At which strain along [1-100] under uniaxial stress does the band gap of KLaTe2 (R-3m) reach 1.42 eV, within 0.01 eV? This is answered with PBEsol calculations in Quantum ESPRESSO. The accessible settings are limited to -3, -2, -1 and 0 %, and no intermediate values can be run.

Starting at 0 %, the result is 1.48 eV.

With the first run at the end of the available range and its result too high, all remaining candidates lie on one side. −2 % is tried next and gives 1.37 eV.

From a linear estimate through the last two runs, the target lies near −1.1 %. The run at −1 %, the closest available, gives 1.43 eV.

The search is complete, since this value is within the tolerance.